Crystals of space group C2/m that contain platinum: looking for a chosen degree of spin polarisation near the Fermi level

Among 12 crystals of space group C2/m that contain platinum, we want one whose degree of spin polarisation near the Fermi level comes to 74.8 %, within 2.0 %. Calculations run one candidate at a time with PBEsol in VASP. Below is the mean nearest-neighbour distance of each candidate, as found in earlier calculations.

| candidate | mean nearest-neighbour distance (Å) |
|---|---|
| FeCo2Pt | 2.508 |
| Ni2PdPt | 2.583 |
| Co4NiPt2 | 2.458 |
| CoNi2Pt3 | 2.598 |
| Co2PdPt | 2.604 |
| FePt3 | 2.682 |
| CoPt | 2.553 |
| Ca2VPtO6 | 2.030 |
| Fe5Pt2 | 2.529 |
| Co3Pt2 | 2.526 |
| Co2PtIr | 2.576 |
| Ni7Pt | 2.466 |

For crystals of space group C2/m that contain platinum, earlier calculations suggest that the mean nearest-neighbour distance and the degree of spin polarisation near the Fermi level tend to move in opposite directions: a larger mean nearest-neighbour distance mostly means a lower degree of spin polarisation near the Fermi level. That guides which candidate to try.

The search begins with CoNi2Pt3. Its degree of spin polarisation near the Fermi level is 63.1 %.

Below the target. FeCo2Pt has a smaller mean nearest-neighbour distance, 2.508 Å, and gives 73.9 %.

With that, the crystal we were after is found, after two runs.